Finding the biaxial strain in the (0001) plane that gives Sc2GaN3 (P-3m1) the wanted volume per atom

At which biaxial strain in the (0001) plane does the volume per atom of Sc2GaN3 (P-3m1) reach 10.6 Å³, within 0.1 Å³? I answer this question with r2SCAN calculations in VASP 6.6.1. For this question, I am limited to -1.2, 0, +1.2 and +2.4 %.

A run at +2.4 % comes first, and it yields 11.2 Å³. My result is too high at this point. Since stretching a crystal usually gives it more volume, the next setting should be +1.2 %. It gives 11.0 Å³. A linear estimate based on the last two runs gives about -1.2 %. Since -1.2 % is the nearest setting available, I run it and find 10.6 Å³. That meets the tolerance, and the search is complete.